Matching a desired longitudinal speed of sound within crystals that contain titanium

Which of 12 crystals that contain titanium has a longitudinal speed of sound of 5.35 km/s, within 0.09 km/s? Candidates are calculated one at a time with PET-OMat-S in UPET.

The candidates and their known mean atomic masses are listed below.

| candidate | structure | mean atomic mass (u) |
|---|---|---|
| HfTi3Nb2N6 | P4/mmm | 49 |
| ZrTi2Mo2N5 | C2/m | 45 |
| Ti2CuRu | P4mm | 65 |
| TiAlCoAg | Pmmm | 60 |
| Hf2TiNb2C5 | I4mm | 65 |
| Ti2CrPt | Heusler | 86 |
| HfTiNi2Sn2 | Pmn2_1 | 97 |
| TiO | Pm-3m | 32 |
| Ti3WSi2Ge2 | Pm | 66 |
| Y3TiN4 | Cmmm | 46 |
| Hf2TiMoC4 | C2/m | 69 |
| TiNbAl3RhRu4 | Amm2 | 73 |

Earlier results are available for crystals that contain titanium. They show that the longitudinal speed of sound mostly falls as the mean atomic mass rises, so a higher mean atomic mass points to a lower longitudinal speed of sound. This guides the selection.

1. Starting with Ti2CuRu, the result is 5.61 km/s.
2. The value lies above the target. The next choice is Ti3WSi2Ge2, with a higher mean atomic mass of 66 u. It gives 5.59 km/s.
3. Since the value is too high, Hf2TiMoC4 is taken next for its higher mean atomic mass of 69 u. The result is 7.06 km/s.
4. The value for Hf2TiMoC4 went the wrong way. This shows that the mean atomic mass is not the only factor. Since the value is too high, HfTiNi2Sn2 is taken next for its higher mean atomic mass of 97 u. The result is 4.98 km/s.
5. A straight line through the last two results puts the target at a mean atomic mass of about 92 u. Of the remaining candidates, Ti2CrPt comes nearest, with 86 u. It gives 5.40 km/s.

This crystal is the one that was sought. Its value matches the target of 5.35 km/s within the tolerance.